### A search among crystals that contain zinc for a chosen mean nearest-neighbour distance

I sought, among 13 crystals that contain zinc, a crystal with a mean nearest-neighbour distance of 1.945 Å within 0.030 Å. The mean nearest-neighbour distance was computed with PBEsol in VASP 6.6.1, one candidate at a time.

The following table shows the mean atomic mass for each candidate, known in advance.

| candidate | structure | mean atomic mass (u) |
|---|---|---|
| Mg3ZnSe2S2 | P3m1 | 45 |
| ZnCd3Te4 | Amm2 | 114 |
| Zn2SiSnO6 | R-3 | 37 |
| ZnCr2O4 | I4_1/amd | 33 |
| MgZnTeSe | P3m1 | 74 |
| MgZn3Te2Se2 | C2 | 79 |
| Mg2ZnTeSe2 | Immm | 67 |
| Zn2AlPN4 | I-4 | 31 |
| YZnAu | I4mm | 117 |
| MgZn5Cd2O8 | Pm | 44 |
| ZnCu2GeS4 | P1 | 49 |
| Mg2ZnHgS4 | Cm | 55 |
| ZnIn2Se3S | Cm | 81 |

For crystals that contain zinc, previous results indicate that the mean nearest-neighbour distance is mostly larger when the mean atomic mass is higher. This tells me which candidate to take next.

A first calculation, for ZnCu2GeS4, gives 2.257 Å. This is too high, so I turned to a crystal with a lower mean atomic mass: Zn2AlPN4, whose mean atomic mass is 31 u. It gives 1.780 Å. A straight line through the last two results puts the target at a mean atomic mass of about 37 u. Of the remaining candidates, Zn2SiSnO6 comes nearest, at 37 u, and it gives 1.923 Å. I stop here, since this crystal meets the target of 1.945 Å.